## Reaching a wanted linear thermal expansion coefficient at 300 K in Li3Sb (Fm-3m): a scan of the share of Sb replaced by Bi

The question here is which share of Sb replaced by Bi brings the linear thermal expansion coefficient at 300 K of Li3Sb (Fm-3m) to 33.36 ×10⁻⁶/K within 0.06 ×10⁻⁶/K. It is answered with PBEsol calculations in VASP. At settings other than 0, 33.3, 66.7 and 100 %, no runs could be done.

The search begins at 33.3 %, and the result there is 33.09 ×10⁻⁶/K. This is too low, and one run does not show which way to go, so a second run is made at 66.7 %. It gives 33.34 ×10⁻⁶/K. This is within the tolerance, so the search ended after two runs.